Search log for Al2O3 (C2/m): which share of Al replaced by Ga gives a band gap of 3.452 eV, with a tolerance of 0.100 eV? Each point is a PBE calculation in SIESTA. Only 0, 25, 50, 75 and 100 % are available as settings for the runs.

First run at 100 %: 1.867 eV. Undershoot on run one, taken at the limit of the settings. Moving inward to 75 %, the value is 2.337 eV. A straight line through the last two runs reaches the target near 16 %. The nearest available setting is 25 %, which gives 3.478 eV. Close enough to 3.452 eV. Done after three runs.